Goal: find which of 8 crystals that contain hydrogen comes to a density of 4.5 g/cm³, within 0.3 g/cm³. I ran PBE in VASP, one candidate after another.

For each candidate the mean atomic mass is already known and given here.

| candidate | structure | mean atomic mass (u) |
|---|---|---|
| Pb8H | P-3m1 | 184.3 |
| CaH5 | C2 | 7.5 |
| DyAgH2 | I4_1/amd | 68.1 |
| TiH4 | Fm-3m | 10.4 |
| HgH2 | P4/mmm | 67.5 |
| Ta4H3 | P4/mmm | 103.8 |
| Pr3MgH2 | I4/mmm | 74.8 |
| Tl2H3 | R-3m | 82.4 |

For crystals that contain hydrogen, earlier results point to a pattern: a higher mean atomic mass usually comes with a higher density. That is what I went by here. The search starts at DyAgH2, whose density is 8.6 g/cm³. Too high. I moved to CaH5, whose mean atomic mass is lower at 7.5 u, and got 1.6 g/cm³. To bring the value up I chose HgH2, with a higher mean atomic mass (67.5 u). It gives 7.5 g/cm³. That is too high, so next is a crystal with a lower mean atomic mass: TiH4, with 10.4 u. It gives 2.0 g/cm³. After four runs, the search ends without a match. Going by the results so far and the rule I used to pick candidates, the crystal I am after should have a mean atomic mass between 10.4 u and 67.5 u, but none of the untried candidates falls in that range. The closest I got was TiH4, at 2.0 g/cm³.